The question is at which biaxial strain in the (001) plane the density of Ca2CuCl2O2 (I4/mmm) reaches 3.716 g/cm³, within 0.007 g/cm³. I approached it with PET-OMAD-S calculations in UPET 0.3.1. The available settings are limited to -2.4, -1.2, 0, +1.2 and +2.4 %, so the answer has to be taken from among these.

At -2.4 %, the calculation gives 3.809 g/cm³. Because stretching a crystal usually lowers its density, and the current value is too high, the appropriate next step is 0 %. The run there gives 3.747 g/cm³. A straight line through the last two runs reaches the target at about +1.2 %. The nearest available setting is +1.2 %, which gave 3.715 g/cm³. This agrees with 3.716 g/cm³ within the tolerance, so no further runs are needed.